We look for the biaxial strain in its plane at which the minimum direct gap of LiBr (single layer) reaches 5.58 eV, within 0.01 eV, and answer this with PBEsol calculations in SIESTA. We restrict the search to 0, +0.8, +1.6 and +3.2 %, since the setup allows runs at these settings only.

At 0 %, the first calculation yields 5.69 eV.

At the outermost setting the first run gives a value that is too high. The remaining candidates all lie on one side, and the next run, with +1.6 %, gives 5.58 eV. This lies within the tolerance, and the search closes after two runs.